Locating a chosen work function among films with (001) faces that contain sulfur

This section searches 13 films with (001) faces that contain sulfur for a crystal with a work function of 5.56 eV, to within 0.10 eV. Each candidate in turn is calculated in Quantum ESPRESSO with PBEsol.

The table that follows lists the mean nearest-neighbour distance of each candidate, taken from earlier calculations.

| candidate | crystal structure | film | mean nearest-neighbour distance (Å) |
|---|---|---|---|
| NbPS(001) | Immm | 17.8 Å | 2.44 |
| ScS(001) | rock salt | 12.9 Å | 2.52 |
| YS(001) | rock salt | 16.4 Å | 2.67 |
| OsSbS(001) | P2_1/c | 11.6 Å | 2.38 |
| CuS2(001) | Pa-3 | 5.7 Å | 2.15 |
| Cr3S4(001) | C2/m | 10.4 Å | 2.27 |
| IrS2(001) | Pa-3 | 8.5 Å | 2.28 |
| MgMnS2(001) | – | 10 Å, Mn at the surface | 2.50 |
| LaYS2(001) | – | 11 Å, La at the surface | 2.74 |
| MnS2(001) | Pa-3 | 10.9 Å | 2.22 |
| S(001) | Pm-3m | 5.1 Å | 2.54 |
| GaInS3(001) | C2/m | 14.0 Å | 2.34 |
| Pb3Se2S(001) | Immm | 6.4 Å | 2.92 |

Within films with (001) faces that contain sulfur, earlier results show the work function mostly falling as the mean nearest-neighbour distance rises, so that a larger mean nearest-neighbour distance points to a smaller work function. This guides the selection. We begin with NbPS(001), which gives 5.09 eV. The result lies below the target. The next candidate therefore has a smaller mean nearest-neighbour distance, namely GaInS3(001) at 2.34 Å, and gives 5.62 eV. With this result inside the tolerance, the search among the crystals stops here.